# Search among crystals of two elements for a target mean nearest-neighbour distance

The mean nearest-neighbour distance was to come to 3.285 Å, within 0.050 Å, for one of 13 crystals of two elements. The candidates were calculated singly with rev-vdW-DF2 in Quantum ESPRESSO 7.5.

Known values of the mean atomic mass for the candidates were as follows:

```json
[
  {"candidate": "InTe (rock salt)", "mean atomic mass (u)": 121},
  {"candidate": "TlI (rock salt)", "mean atomic mass (u)": 166},
  {"candidate": "SCl6 (Im-3m)", "mean atomic mass (u)": 35},
  {"candidate": "InI (Cmcm)", "mean atomic mass (u)": 121},
  {"candidate": "Y2Se3 (Pnma)", "mean atomic mass (u)": 83},
  {"candidate": "PbI2 (Cmce)", "mean atomic mass (u)": 154},
  {"candidate": "TlI (zinc blende)", "mean atomic mass (u)": 166},
  {"candidate": "NbS3 (P-1)", "mean atomic mass (u)": 47},
  {"candidate": "HgSe (zinc blende)", "mean atomic mass (u)": 140},
  {"candidate": "AlCl3 (R-3)", "mean atomic mass (u)": 33},
  {"candidate": "TiN (rock salt)", "mean atomic mass (u)": 31},
  {"candidate": "SnTe2 (CdI2 type)", "mean atomic mass (u)": 125},
  {"candidate": "MoTe2 (P6_3/mmc)", "mean atomic mass (u)": 117}
]
```

Earlier results for crystals of two elements showed that those with a higher mean atomic mass mostly had a larger mean nearest-neighbour distance. This guided the choice of candidates.

The search began with SnTe2, which gave 3.070 Å.

Too low, so the search moved to a higher mean atomic mass, choosing PbI2 at 154 u. It gave 3.239 Å.

This crystal met the target within the tolerance, so the search ended here.